Finding the biaxial strain in the (10-10) plane that gives Hf3N2 (R3m) a chosen in-plane stress

This section looks for the biaxial strain in the (10-10) plane that gives Hf3N2 (R3m) an in-plane stress of 2.986 GPa, allowing a tolerance of 0.700 GPa. The calculations were carried out with PBEsol in SIESTA 5.4.2. Only a fixed set of settings was available for the calculations, namely -1.6, -0.8, +0.8 and +1.6 %, so the answer has to be one of these.

Starting at -1.6 % gives a value of -7.404 GPa. It is known that more stretching needs more tensile stress. As the result up to this point was too low, this pointed towards -0.8 %, which gave -3.556 GPa. A straight line through the last two runs reaches the target at about +0.56 %. The nearest available setting is +0.8 %, which gives 3.293 GPa. As this falls within the tolerance, no further runs were needed.